**Tuning the volume per atom of WO3 (P6/mmm) by share of O replaced by S**

We want the share of O replaced by S at which WO3 (P6/mmm) has a volume per atom of 14.82 Å³, to within 0.60 Å³. To find it we run PET-MAD-S 1.6 in UPET at several settings. Only 0, 33.3, 66.7, 77.8 and 100 % are available as settings for a run.

A first calculation at 66.7 % yields 22.30 Å³. That is too high, and a single run does not tell us which way to go, so we make a second run at 77.8 %. It gives 24.26 Å³. A straight line through the last two runs reaches the target at about 24 %. The nearest setting we can use is 33.3 %, and it gives 18.18 Å³. A linear estimate from the last two runs points to about 9 %. We run at the closest available setting, 0 %, and get 14.91 Å³. This is within the tolerance, and the search is complete after four runs.